A search was made for the pressure at which the volume per atom of TiSnC2 (R-3m) equals 11.668 Å³ to within 0.010 Å³, using SevenNet-l3i5 as implemented in SevenNet. Only the settings 0, 1.5, 3 and 6 GPa can be examined, as the runs are restricted to these values.

Starting at 0 GPa, the calculation gives 11.739 Å³. Because pressure lowers the volume per atom, a result that is too high points to the side of the range where 3 GPa lies, and the run at that setting gave 11.589 Å³.

According to a linear estimate from the last two runs, the target lies near 1.4 GPa. At 1.5 GPa, the nearest setting available, the calculation yields 11.663 Å³. This lies within the tolerance, and the search ended there.